Which strain along [11-20] under uniaxial stress gives WSe2 (P6_3/mmc) the volume per atom we want

Take WSe2 (P6_3/mmc). Which strain along [11-20] under uniaxial stress gives it a volume per atom of 19.871 Å³, to within 0.020 Å³? We'll find out by running LDA in SIESTA 5.4.2. Runs are possible at 0, +1, +2 and +3 %. That's the full list.

We start at +2 %. That gives 19.771 Å³.

Our value is too low. Because stretching a crystal usually gives it more volume, the next step is +3 %. It gives 19.879 Å³. That is within the tolerance. We stop here.